This section describes a search among 12 crystals that contain iron for a maximum zone-centre phonon frequency without LO shift of 349.8 cm⁻¹ (tolerance 9.0 cm⁻¹). Candidates were calculated sequentially with PBE in GPAW.

For reference, the values of mean nearest-neighbour distance obtained in earlier calculations are summarised below for all candidates.

\begin{tabular}{lrr}
\hline
candidate & structure & mean nearest-neighbour distance (Å) \\
\hline
FeNiSi2 & P2\_1 & 2.32 \\
AlFe & CsCl type & 2.50 \\
NbAlFe2 & Heusler & 2.56 \\
CdFeCo2 & Heusler & 2.58 \\
AlFeCo2 & P4/mmm & 2.46 \\
MnFeSe2 & P-3m1 & 2.52 \\
TiFe & CsCl type & 2.56 \\
TaFeSb & half-Heusler & 2.58 \\
Fe3Sb & Cu3Au type & 2.72 \\
FeS2 & Pnnm & 2.23 \\
FeNi & P4/mmm & 2.52 \\
FeSe & NiAs type & 2.53 \\
\hline
\end{tabular}

Earlier results for crystals that contain iron show that those with a larger mean nearest-neighbour distance mostly have a lower maximum zone-centre phonon frequency without LO shift, and this trend was used to guide the choice of candidates.

The first candidate is Fe3Sb, for which the maximum zone-centre phonon frequency without LO shift comes out at 240.9 cm⁻¹. Being below the target, this result points to a smaller mean nearest-neighbour distance. NbAlFe2, with 2.56 Å, was therefore calculated next and gives 333.4 cm⁻¹. The last two results, connected by a straight line, point to a mean nearest-neighbour distance of around 2.53 Å. Of those remaining, FeSe lies nearest at 2.53 Å and yields 201.4 cm⁻¹. Contrary to the expected trend, FeSe moves the result away from the target, so the mean nearest-neighbour distance cannot be the sole guide. As the result falls short of the target, we turned to FeNiSi2, whose mean nearest-neighbour distance is smaller (2.32 Å). The calculated value is 448.8 cm⁻¹. This is too high, so a crystal with a larger mean nearest-neighbour distance was chosen next: AlFeCo2, with a mean nearest-neighbour distance of 2.46 Å. It gives 345.1 cm⁻¹. Its value matches the target of 349.8 cm⁻¹ within the tolerance, so this is the crystal being looked for.